Question: at which pressure does the effective hole mass of H11C16N3 (P-1) come to 1.61 mₑ, within 0.03 mₑ? I answer it with rVV10 calculations in VASP. I have no settings other than 0, 1, 2, 3 and 4 GPa to work with.

I begin with 0 GPa and get 2.42 mₑ. Since the first run sat at an extreme setting and gave too high a value, only one direction is left to search. The next run used 2 GPa. It gave 1.67 mₑ. Right direction, but not far enough. I go on to 3 GPa. It gives 1.54 mₑ. There is no setting to report. The target sits between the results for the adjacent settings 2 GPa and 3 GPa, and neither is close enough. Of the two, 2 GPa is closer (1.67 mₑ). On a straight line between them, 1.61 mₑ corresponds to about 2.5 GPa.